## Setting the pressure to hit a target minimum direct gap for TaAsO4 (Cmmm)

To find the pressure that gives TaAsO4 (Cmmm) a minimum direct gap of 2.06 eV (within 0.02 eV), I ran GPAW 26.7.0 with GLLB-SC at several settings. I didn't relax the structures with the method used here. They had been relaxed with PBEsol beforehand. We can only run it at 0, 1.5, 3 and 4.5 GPa.

At 0 GPa, the result was 2.19 eV. My first run was at an end of the range. The value came out too high. That leaves settings on one side only, so I moved to 1.5 GPa. It gives 2.10 eV.

The value moved the right way but didn't get there. So I pushed on to 4.5 GPa, which gave 1.93 eV. The runs at 1.5 GPa and 4.5 GPa bracket the target. Next was 3 GPa, in between. That gave 2.01 eV. I could not reach 2.06 eV. The neighbouring settings 1.5 GPa and 3 GPa bracket it, but both results are outside the tolerance. 1.5 GPa is closest, with 2.10 eV. A straight line between them crosses the target near 2.2 GPa.